Goal: find the biaxial strain in the (0001) plane at which the density of Se (P3_221) is 5.517 g/cm³, give or take 0.010 g/cm³. The calculations are done with PBE+D3(BJ) in GPAW 26.7.0. Runs can only be done at the following settings: -3.6, -2.4, -1.2 and 0 %.

The first result, at 0 %, is 5.417 g/cm³. So far the result is too low. The physics helps here: stretching a crystal usually lowers its density. Following that, we go to -1.2 %, which gives 5.513 g/cm³. The target of 5.517 g/cm³ is met within the tolerance, and the search ends here.